We determine, with r2SCAN calculations in the unnamed plane-wave code, the biaxial strain in the (001) plane that brings the mean nearest-neighbour distance of Cu2SiS3 (Cmc2_1) to 2.1637 Å within 0.0010 Å. The available settings are limited to -3, -2, -1 and 0 %.

The search begins at 0 %, with a result of 2.1716 Å. So far the value is too high. The next setting, -2 %, is chosen on the side indicated by the fact that stretching a crystal usually moves its atoms apart, and it gives 2.1560 Å. A linear estimate from the last two runs places the target near -1.0 %. The closest setting that can be run is -1 %, and it gives 2.1639 Å. The result lies within the tolerance, so the search stops here.